At which biaxial strain in the (0001) plane does the volume per atom of Mn3CdSe4 (P3m1) reach 28.056 Å³, within 0.030 Å³? We answer this with MACE-MPA-0 calculations in MACE. We can only run the calculations at 0, +0.8, +1.6 and +2.4 %.

The first run, at 0 %, gives 27.512 Å³. The current value is too low, and stretching a crystal usually gives it more volume. We therefore try +1.6 % and get 27.903 Å³. A linear estimate from the last two runs points to about +2.23 %. We run the nearest setting, +2.4 %, and get 28.073 Å³. This lies within the tolerance of the target. The search took three runs.